# Finding the share of Nb replaced by W at which TaNb3CN3 (P4mm) has the desired lattice parameter a

At what share of Nb replaced by W does the lattice parameter a of TaNb3CN3 (P4mm) reach 3.0626 Å, within 0.0040 Å? This is determined by calculations with LDA in VASP. Only the settings 0, 16.7, 66.7, 83.3 and 100 % are available for runs.

The search begins at 83.3 %, with a result of 2.9765 Å.
The value is too low, but a single run does not indicate the direction. A second run at 66.7 % gives 3.0079 Å.
A linear estimate through the two latest runs gives about 38 %. The run at the nearest setting, 16.7 %, yields 3.0646 Å.
The result lies within the tolerance of the target value, so the search is complete after three runs.